PtMo (Pmma): adjusting the strain along [001] under uniaxial stress to reach a given uniaxial stress

We want to know the strain along [001] under uniaxial stress for which the uniaxial stress of PtMo (Pmma) comes to 4.02 GPa within 0.40 GPa. Calculations with r2SCAN, carried out in VASP, will tell us. Keep in mind that runs are available only at -1, -0.5, +0.5 and +1 %, so the answer has to be one of these values.

At −0.5 %, where we start, the calculation gives −2.12 GPa. Since the value is too low and more stretching needs more tensile stress, there is no need to test settings on the other side. The next run, at +0.5 %, produces 2.05 GPa. A straight line through the last two runs reaches the target at about +0.97 %. The nearest available setting is +1 %, and it gives 4.03 GPa. The result is within the accepted tolerance, so we can stop.